# Finding the right biaxial strain in the (001) plane for the density of Ni3PtSi4 (Pm)

In this part we want to find the biaxial strain in the (001) plane at which the density of Ni3PtSi4 (Pm) reaches 7.88 g/cm³, within 0.01 g/cm³. To answer this we ran calculations with PBEsol in VASP 6.6.1. Our choice was restricted to the settings we could actually run, which were -0.5, 0, +0.5 and +1 %.

We started at 0 % and got 7.96 g/cm³.

Since stretching a crystal usually lowers its density and our value was too high, it made sense to try +1 % next. That run gave 7.88 g/cm³.

This is close enough to 7.88 g/cm³, and we are done after two runs.